Setting the band gap of Mo2SeS3 (P3m1) by adjustment of biaxial strain in the (0001) plane

Calculations with PBE+D3(BJ) in GPAW are used to find the biaxial strain in the (0001) plane that brings the band gap of Mo2SeS3 (P3m1) to 0.709 eV within 0.010 eV. Only the following settings can be evaluated: -3, -1.5, 0, +1.5 and +3 %.

At 0 %, the initial run gives 0.678 eV. The result lies below the target. To establish the direction, a second run is carried out at -1.5 %, which yields 0.714 eV. This meets the tolerance, and the search is complete after two runs. An interpolation between the runs places the exact value of 0.709 eV at approximately -1.29 %.